I looked for the share of Si replaced by Ge that brings the formation energy of PtSi (Pnma) to -0.671 eV/atom, within 0.010 eV/atom, using PET-OMat-S in UPET. Runs are limited to 0, 25, 50, 75 and 100 %, and no other settings are available.

The first setting tried is 75 %, which gives -0.511 eV/atom.

Too high. With only one point it isn't clear which way to move, so I tried 100 % next and got -0.463 eV/atom.

The value moved away from the target, so 25 %, on the other side, is next. The result is -0.610 eV/atom.

The value moved towards the target without reaching it, so 0 %, further along, is next. It comes out at -0.666 eV/atom.

That sits within the tolerance of the target, so no further runs are needed. Total: four runs.